# Step by step: matching a target Young's modulus among crystals of space group P-3m1

We have 12 crystals of space group P-3m1, and we want to find one with a Young's modulus of 192 GPa, within 20 GPa. The Young's modulus is calculated with MACE-MPA-0 in MACE, one candidate at a time. Earlier calculations give us the volume per atom of every candidate. These values are collected in the following table.

| candidate | volume per atom (Å³) |
|---|---|
| Zn3Te2Se | 22.28 |
| Ag3IBr2 | 26.43 |
| WMo3N4 | 9.93 |
| Al2FeCo3 | 11.67 |
| MgCdSe2 | 22.50 |
| Ti3CN2 | 9.75 |
| Th2ZrO6 | 13.68 |
| Ir2RuSi6 | 15.57 |
| MnFe2 | 11.26 |
| Ba3Zr2PbO9 | 15.74 |
| SnPb2Se3 | 29.35 |
| CsKI2 | 53.05 |

When we choose among the candidates, a pattern from earlier results helps. In crystals of space group P-3m1, those with a larger volume per atom mostly have a lower Young's modulus.

Our first choice is SnPb2Se3, and the calculation gives 54 GPa. Since the value is too low, a crystal with a smaller volume per atom is chosen next. This is Zn3Te2Se, with 22.28 Å³, and it gives 65 GPa. Too low, so next comes Th2ZrO6 with a smaller volume per atom of 13.68 Å³, giving 231 GPa. A straight line through the last two results puts the target at a volume per atom of about 15.70 Å³. Of the candidates left, Ba3Zr2PbO9 comes nearest, with 15.74 Å³, and it gives 183 GPa. We can stop here: this crystal meets the target of 192 GPa.